Using PBE+D3(BJ) in CP2K 2026.2, we search for the share of Se replaced by Te that gives Bi2Sb2Se3S3 (R3m) a lattice parameter a of 7.100 Å, within 0.010 Å. Calculations were possible only at 0, 16.7, 50, 83.3 and 100 %.

The search begins at 16.7 %, with a result of 7.034 Å. The result falls short of the target, and one run gives no direction, so the next run is at 83.3 %. It gives 7.188 Å.

The straight line through the last two points meets the target at roughly 45 %. At 50 %, the closest available setting, the result is 7.093 Å. Since the result now agrees with the target within the tolerance, no further runs are needed.